The aim is to identify the biaxial strain in the (110) plane for which the band gap of CaLaAlO4 (I4mm) equals 3.477 eV to within 0.010 eV. This is addressed by calculations with VASP at the r2SCAN level. The crystal structures were relaxed beforehand with PBE. The set of settings for which runs are possible is limited to 0, +1, +2 and +3 %.

The first calculation, at 0 %, gives 3.503 eV. With the first run placed at the extreme setting and its value too high, all remaining candidates lay on one side. Of these, +2 % was calculated next and yielded 3.394 eV.

A setting between 0 % and +2 % is required, since the target lies between their results. At +1 %, 3.452 eV is obtained. The target of 3.477 eV lies between the results for 0 % and +1 %, which are neighbouring settings, but neither result is within the tolerance. The closest is +1 %, with 3.452 eV. Linear interpolation between the two results reaches the target at about +0.5 %.

For reference, the full sequence of runs is provided in the table that follows.

| strain (%) | band gap (eV) |
|---|---|
| 0 | 3.503 |
| 2 | 3.394 |
| 1 | 3.452 |